Volume per atom of Al2GaInSb2As2 (Pm) as a function of biaxial strain in the (001) plane

This section finds the biaxial strain in the (001) plane giving Al2GaInSb2As2 (Pm) a volume per atom of 28.4 Å³, within 0.1 Å³, using PBE calculations in VASP 6.6.1. Calculations are available only at -2.4, -1.2, 0, +1.2 and +2.4 %.

The search starts at +2.4 %, which gives 29.4 Å³. Value so far: too high. Physically, stretching a crystal usually gives it more volume. The search therefore moves to +1.2 %, with the result 28.9 Å³. The last two runs, joined by a straight line, give an estimate of 0.0 %. At 0 %, the nearest setting available, the result is 28.4 Å³. The result matches 28.4 Å³ within the tolerance. The search ends after three runs.